# Finding the pressure that gives K4CdAs2 (R-3m) a chosen lattice parameter a

The aim here is a lattice parameter a of 5.31 Å for K4CdAs2 (R-3m), to within 0.02 Å, by adjusting the pressure. Each trial is a calculation with PET-MAD-S 1.6 in UPET. The calculations can only be carried out at a fixed set of settings, namely 0, 2, 4 and 6 GPa.

The first run, at 0 GPa, gives 5.77 Å. The value so far is too high. Since pressure usually shortens the lattice parameters, the next setting to try is 4 GPa, on the side this points to. It gives 5.42 Å. The last two points, joined by a straight line, suggest about 5.3 GPa. So the next run is at 6 GPa, the nearest setting, with a result of 5.32 Å. The search ends at 6 GPa, where the result of 5.32 Å meets the target, after three runs.

A summary of all these runs, in the order in which they were made, is given in the table.

```
pressure (GPa)	a (Å)
0	5.77
4	5.42
6	5.32
```